I went looking among 11 crystals that contain tin for one with a band gap of 1.8 eV (tolerance 0.1 eV), running PySCF 2.15.1 with PW91 on one candidate after another. Before these calculations I had relaxed the crystal structures with PBEsol. The table below gives the mean atomic mass of each candidate, known before the search.

| candidate | mean atomic mass (u) |
|---|---|
| LaSn3 (Cu3Au type) | 123.8 |
| Sr2HfSnO6 (P4/mmm) | 56.8 |
| SnPb3 (P6_3/mmc) | 185.1 |
| SnC (Pnnm) | 65.4 |
| Rb2SnCl6 (Fm-3m) | 55.8 |
| Rb2SnBrCl5 (I4mm) | 60.8 |
| La5Sn3 (P6_3/mcm) | 131.3 |
| HfSnPb2O6 (Pmm2) | 80.8 |
| Ba2TiSnO6 (P4/mmm) | 53.7 |
| GeSnTeSe (R3m) | 99.5 |
| Rb2SnBr6 (Fm-3m) | 85.5 |

The choice was guided by earlier results on crystals that contain tin: those with a higher mean atomic mass mostly have a smaller band gap.

The first candidate was GeSnTeSe. Its band gap is 0.2 eV. Too low. Next I took Ba2TiSnO6, whose mean atomic mass is lower (53.7 u), and got 1.8 eV. So this one fits, and I did not need to look further.